**Search for the biaxial strain in the (0001) plane at which Hf2TiSe5S (P3m1) reaches a given mean nearest-neighbour distance**

At which biaxial strain in the (0001) plane does the mean nearest-neighbour distance of Hf2TiSe5S (P3m1) reach 2.6021 Å, within 0.0006 Å? Calculations with r2SCAN+D3(BJ) in VASP 6.6.1 answer this. The available settings are 0, +0.5, +1 and +1.5 %. Runs at other settings are not possible.

Run 1 at 0 %: 2.5978 Å. With the value too low, the search moves toward +0.5 % because stretching a crystal usually moves its atoms apart. That run gives 2.6018 Å. This is within the tolerance, so the search ends.